**Dependence of the density of GeFe2O4 (spinel) on biaxial strain in the (001) plane**

The search determines the biaxial strain in the (001) plane at which the density of GeFe2O4 (spinel) reaches 5.18 g/cm³ to within 0.01 g/cm³, using CHGNet 0.3.0 calculations in the chgnet package. The computed data cover only the settings 0, +1.2, +2.4 and +3.6 %.

At 0 % the result is 5.33 g/cm³. It is known that stretching a crystal usually lowers its density. As the value obtained so far is too high, +1.2 % is chosen next and yields 5.29 g/cm³. A straight line through the last two runs reaches the target at about +4.5 %, and the nearest available setting, +3.6 %, gives 5.18 g/cm³. As this lies within the tolerance, no further runs are needed. The search took three runs.

The following table lists all runs in chronological order.

| strain (%) | density (g/cm³) |
|---|---|
| 0 | 5.33 |
| 1.2 | 5.29 |
| 3.6 | 5.18 |